The task is to find the biaxial strain in the (100) plane for which the mean nearest-neighbour distance of MgSiN2 (Pna2_1) equals 1.808 Å, allowing 0.001 Å. Runs are done with SevenNet-0+D3(BJ) in SevenNet. The available settings are -3, -2, -1 and 0 %. No runs are possible between or beyond them.

Starting at 0 % gives 1.824 Å. As the value is too high and stretching a crystal usually moves its atoms apart, the search moves to −1 %. This gives 1.817 Å. Drawing a straight line through the last two points puts the target near −2.3 %. The closest setting on offer is −2 %. Result: 1.809 Å. Inside the tolerance, so search finished. Total: three runs.

The runs, tabulated in the order they were performed:

| strain (%) | mean nearest-neighbour distance (Å) |
|---|---|
| 0 | 1.824 |
| −1 | 1.817 |
| −2 | 1.809 |